# Searching among crystals that contain fluorine for a target Debye temperature

Which of 10 crystals that contain fluorine has a Debye temperature of 272.4 K, within 10.0 K, is settled here by calculating the candidates one after another with r2SCAN in VASP 6.6.1. The following table gives the known mean atomic mass of every candidate.

| candidate | structure | mean atomic mass (u) |
|---|---|---|
| CaCd3F8 | Pm-3m | 44.1 |
| CaTlF3 | cubic perovskite | 60.3 |
| Cs2MnF6 | Fm-3m | 48.3 |
| CuGePF | P4/mmm | 46.5 |
| RbMnF3 | cubic perovskite | 39.5 |
| KMnF3 | cubic perovskite | 30.2 |
| CuSnPF | P4/mmm | 58.1 |
| Cs2PdF6 | Fm-3m | 54.0 |
| CsMnF3 | cubic perovskite | 49.0 |
| KCaF3 | cubic perovskite | 27.2 |

Among crystals that contain fluorine, a higher mean atomic mass has mostly gone with a lower Debye temperature in earlier results, and the choice of candidates follows this.

1. A first calculation for CsMnF3 yields 343.3 K.
2. Next comes CuSnPF, chosen for its higher mean atomic mass of 58.1 u because the last result was too high, and it yields 351.7 K.
3. With CuSnPF, the result departs from the target rather than approaching it, so mean atomic mass does not account for everything. The search proceeds. Since the value is too high, a crystal with a higher mean atomic mass is chosen next. This is CaTlF3, with 60.3 u, and it gives 278.0 K.

This crystal is therefore the one that was sought.